Finding a crystal with a target formation energy among crystals of three elements

The question here is which of 12 crystals of three elements has a formation energy of -1.2445 eV/atom, within 0.1000 eV/atom. The formation energy was calculated with SevenNet-l3i5 in SevenNet, for one candidate at a time.

The mean atomic mass of every candidate is known in advance and is listed below.

| candidate | mean atomic mass (u) |
|---|---|
| TaNb2C3 (Immm) | 67.1 |
| HfNiSi2 (Pmma) | 73.3 |
| W3Si4Ge2 (Fmm2) | 89.9 |
| HgCdSe2 (P4/mmm) | 117.7 |
| MgZnF4 (I4_1md) | 27.6 |
| TiPd2Sn (Heusler) | 94.9 |
| CaHF (half-Heusler) | 20.0 |
| TiSiO4 (P2_1/c) | 23.3 |
| NbReB4 (P-6m2) | 53.7 |
| WMoN2 (P-6m2) | 77.0 |
| Mg2Sn3O8 (P6_3mc) | 41.0 |
| BaZn4Si3 (P4/mmm) | 60.4 |

For crystals of three elements, earlier results indicate that the formation energy is mostly higher where the mean atomic mass is higher. The choice of candidates follows this trend.

1. For the first candidate, TiSiO4, the calculation yields a formation energy of -2.7503 eV/atom.
2. The result falls short of the target, which points to a crystal with a higher mean atomic mass. For BaZn4Si3, with 60.4 u, the value is -0.1754 eV/atom.
3. From the last two results, a straight line suggests a mean atomic mass of about 45.0 u. The nearest candidate still available is Mg2Sn3O8, with 41.0 u, and its result is -1.9340 eV/atom.
4. The linear estimate based on the last two results is a mean atomic mass of about 48.6 u. We therefore calculated NbReB4, whose mean atomic mass of 53.7 u is the closest among those left, and obtained -0.3331 eV/atom.

The search did not yield a suitable crystal for the target of -1.2445 eV/atom. Based on the values obtained and the rule used to choose candidates, such a crystal should have a mean atomic mass between 41.0 u and 53.7 u. There is no untried candidate in this range. The nearest value was that of Mg2Sn3O8, -1.9340 eV/atom.